Among 8 crystals of space group I-4, one with a mean nearest-neighbour distance of 2.353 Å (within 0.020 Å) is sought. Candidates are calculated one after the other with r2SCAN+D3(BJ)-ATM in the unnamed plane-wave code. The following table lists the mean atomic mass of the candidates, which is known beforehand.

| candidate | mean atomic mass (u) |
|---|---|
| AlGaAg2S4 | 55 |
| Ag2AsPN4 | 47 |
| LuYV2O8 | 41 |
| Zr2HfTiO8 | 45 |
| SrCdSn2P4 | 70 |
| Cu2ZnSnSe4 | 78 |
| BaCaHfSnO6 | 57 |
| YV2AlO8 | 29 |

For crystals of space group I-4, earlier results show that a higher mean atomic mass mostly goes with a larger mean nearest-neighbour distance. This was used to guide the choice. Starting with YV2AlO8, a value of 1.793 Å is found. As the result is below the target, BaCaHfSnO6 was chosen next for its higher mean atomic mass (57 u). This gives 2.171 Å. From a straight line through the two most recent results, a mean atomic mass of about 70 u is expected to meet the target. SrCdSn2P4, with 70 u, is nearest among those left and yields 2.568 Å. No crystal meeting the criterion was identified in three runs. The required mean atomic mass is estimated to lie between 57 u and 70 u, judging from the results obtained and the rule followed in the search. None of the candidates not yet computed has a value in that range. The best result was recorded for BaCaHfSnO6: 2.171 Å.